### Search over pressure for a wanted lattice parameter c of YRh2Si2 (I4/mmm)

At which pressure does the lattice parameter c of YRh2Si2 (I4/mmm) come to 9.7971 Å, within 0.0060 Å? Calculations with PBEsol, run in VASP, are used to settle this. The available settings are 0, 2, 4 and 6 GPa, and runs at any other setting are not possible.

A first calculation at 0 GPa yields 9.9163 Å. The latest result is too high. The next setting is taken from the side indicated by the fact that pressure usually shortens the lattice parameters, so the search proceeds to 4 GPa, where the value is 9.8367 Å. From the last two points, a linear estimate places the target at roughly 6.0 GPa. The run at 6 GPa, the closest setting on offer, returns 9.8005 Å. The value is close enough to the target, and the workflow ends the search at this point.